Finding the biaxial strain in the (10-10) plane that gives Ni3Au3Sn2 (R-3m) a chosen density

At which biaxial strain in the (10-10) plane does the density of Ni3Au3Sn2 (R-3m) reach 13.038 g/cm³, within 0.010 g/cm³? Calculations with PBEsol in the unnamed plane-wave code answer this. Calculations can be run only at the settings 0, +1, +2 and +3 %, so the answer has to be taken from among these values.

The search starts at 0 %, with a result of 13.163 g/cm³. It is known that stretching a crystal usually lowers its density. As the value obtained so far is too high, the search moves to +1 %, and the result there is 13.114 g/cm³. A linear estimate from the last two results places the target near +2.6 %, so the next run is at +3 %, the closest setting. It gives 12.924 g/cm³. Following a straight line through the last two runs, the target lies near +1.8 %. The next run uses +2 %, the nearest setting, and gives 13.031 g/cm³. The target, 13.038 g/cm³, is reached within the tolerance, so the search ends.